Screening of crystals of three elements for a target mean nearest-neighbour distance

Which of 11 crystals of three elements has a mean nearest-neighbour distance of 2.188 Å, within 0.020 Å? Candidates were calculated one at a time using MACE-MPA-0+D3(BJ) in MACE.

The table below gives the known mean atomic mass for every candidate.

| candidate | structure | mean atomic mass (u) |
|---|---|---|
| Ga6AsN5 | P31m | 46.9 |
| SnPbO2 | P4/nmm | 89.5 |
| Ti2CO6 | C2 | 22.6 |
| AlGa2As3 | P3m1 | 65.2 |
| ZrHf3O8 | Pmm2 | 62.9 |
| Mo2TeSe3 | Pmm2 | 92.7 |
| Ga4SeS3 | Cm | 56.8 |
| CsRbO2 | Pmmn | 62.6 |
| Mo2TeS3 | P-6m2 | 69.3 |
| SrZrO3 | Pnma | 45.4 |
| Y3NbO7 | Cmcm | 42.9 |

Earlier results for crystals of three elements showed that those with a higher mean atomic mass mostly had a larger mean nearest-neighbour distance. This trend was used to choose the next candidate.

1. The search started with AlGa2As3, which gave 2.453 Å.
2. Too high. The next candidate, SrZrO3, had a lower mean atomic mass (45.4 u) and gave 2.197 Å.

This crystal matched the requirement, and the search ended after two runs.